The biaxial strain in the (001) plane at which TaReMo2P4 (Pmm2) reaches a desired in-plane stress

To find where the in-plane stress of TaReMo2P4 (Pmm2) comes to 7.951 GPa, within 0.800 GPa, we vary the biaxial strain in the (001) plane and calculate each setting with PBE in VASP. Only the settings -2, -1, +1 and +2 % are available for calculation.

We start at -2 % and obtain -9.056 GPa. So far the result is too low, and physics points the way: more stretching needs more tensile stress. The search therefore tries +1 % and obtains 3.988 GPa. Fitting a straight line to the last two runs, we expect the target at about +1.9 %. The run at +2 %, the nearest setting, returns 7.658 GPa. The value falls inside the tolerance around the target, which ends the search after three runs.

The following table collects each calculation from the text, in the sequence in which it ran.

```
strain (%),in-plane stress (GPa)
-2,-9.056
1,3.988
2,7.658
```